Suppose we need a crystal with an effective electron mass of 0.217 mₑ, within 0.010 mₑ, from a set of 11 crystals of four elements. Calculations with PBE+D4 in CP2K are done for one candidate after another. Earlier calculations provide the minimum direct gap of each candidate, and we list these values here.

| candidate | structure | minimum direct gap (eV) |
|---|---|---|
| Cs2Rb2BrCl3 | P4mm | 4.7 |
| SrZnNF | P4/nmm | 1.3 |
| Li2CdSiSe4 | I-4 | 2.4 |
| SrZnAsF | P4/nmm | 0.7 |
| SrZnPF | P4/nmm | 0.9 |
| CuPH2O2 | C2/m | 1.1 |
| Al3GaInP5 | Imm2 | 1.5 |
| AlGaAg2O4 | Pc | 0.7 |
| NaLi2Bi3S6 | C2/m | 1.4 |
| AlGa2SbAs2 | Imm2 | 0.4 |
| MgZn3CdTe5 | R3m | 0.9 |

The choice is guided by a trend seen in earlier results for crystals of four elements: a larger minimum direct gap mostly comes with a larger effective electron mass.

For SrZnPF, the first candidate, the result is 0.247 mₑ.

This is too high, so we turn to a crystal with a smaller minimum direct gap: SrZnAsF, with 0.7 eV. It gives 0.221 mₑ.

This is the crystal we wanted, and the search ended after two runs.